Target maximum atomic spin moment for Ti2MnOs (Heusler): search over pressure

Using FLEUR with PBEsol, we vary the pressure for Ti2MnOs (Heusler) until its maximum atomic spin moment comes to 0.68 μB, within 0.01 μB. Before these calculations, all structures were relaxed with a different method, PBE. We can run the calculation at 0, 1.5, 3, 4.5 and 6 GPa, but not at any other setting.

We start at 0 GPa and obtain 0.71 μB. Run one was made at the edge of the available settings. Its value was too high, which leaves settings on one side only. Setting 3 GPa comes next and gives 0.66 μB.

A straight line through the last two runs reaches the target at about 1.8 GPa. The nearest available setting is 1.5 GPa, which gives 0.68 μB. That meets the target of 0.68 μB within the tolerance. The search ends after three runs.